This workflow searches for the biaxial strain in the (100) plane that brings the minimum direct gap of NaCdSb (Pnma) to 0.300 eV (tolerance 0.020 eV). Each run is an r2SCAN calculation in the unnamed code. Runs are possible at -2.4, -1.2, 0, +1.2 and +2.4 % and at no other setting.

A first calculation at 0 % returns 0.431 eV. Since the value is too high and one run gives no sense of direction, -2.4 % is tried next. The result is 0.600 eV.

A straight line through the last two runs reaches the target at about +1.9 %. The nearest available setting is +2.4 %, which gives 0.197 eV. Drawing a straight line through the two most recent points suggests about +1.2 %. The closest setting that can be used is +1.2 %, yielding 0.298 eV. This meets the target of 0.300 eV within the tolerance, which concludes the search.

For reference, the runs are tabulated below in the sequence in which they were made.

| strain (%) | minimum direct gap (eV) |
|---|---|
| 0 | 0.431 |
| -2.4 | 0.600 |
| 2.4 | 0.197 |
| 1.2 | 0.298 |